# Search for the share of Hf replaced by Zr that gives HfB2 (P6/mmm) the wanted lattice parameter a

Using UPET with PET-OMAD-S, a series of runs for HfB2 (P6/mmm) was made to locate the share of Hf replaced by Zr that gives a lattice parameter a of 3.1551 Å to within 0.0010 Å. Runs are restricted to 0, 33.3, 66.7 and 100 %.

Starting at 66.7 %, the calculation yields 3.1466 Å. This is below the target, and since a single run does not show which direction to take, a second run follows at 33.3 %, giving 3.1374 Å. The linear estimate based on the last two runs is about 98 %. Running at the nearest available setting, 100 %, yields 3.1557 Å. The result meets the target of 3.1551 Å within the tolerance, which ends the search.